# Finding a target minimum direct gap among crystals that contain sulfur

Among 10 crystals that contain sulfur, which one has a minimum direct gap of 0.5 eV (within 0.1 eV)? We compute candidates singly with TPSS in VASP. The structures come from a prior relaxation with PBEsol. Each candidate comes with a known mean atomic mass, listed below.

| candidate | structure | mean atomic mass (u) |
|---|---|---|
| In2TeS | Pmn2_1 | 97 |
| Ag5BiS4 | Cmc2_1 | 88 |
| CdHgS2 | P-4m2 | 94 |
| Zn3CdS4 | P3m1 | 55 |
| Ag5AsS4 | Cmc2_1 | 74 |
| Zn2SeS | Cm | 60 |
| Cd8Se3S5 | P3m1 | 81 |
| Ag5SbS4 | Cmc2_1 | 79 |
| GeSO3 | P2_1/m | 31 |
| Ag5PS4 | Cmc2_1 | 70 |

Earlier results for crystals that contain sulfur show that those with a higher mean atomic mass mostly have a smaller minimum direct gap. We use this to guide the choice. The first candidate is Ag5SbS4, and its minimum direct gap comes out as 0.7 eV. The value lies above the target, so the next candidate has a higher mean atomic mass: Cd8Se3S5 at 81 u, giving 0.9 eV. This result for Cd8Se3S5 departs from the target despite its mean atomic mass, so the rule of thumb has limits. The search goes on. Since the value is too high, we choose CdHgS2, with a higher mean atomic mass of 94 u, and obtain 0.5 eV. That matches the target 0.5 eV within the tolerance, and the search stops at this crystal after three runs.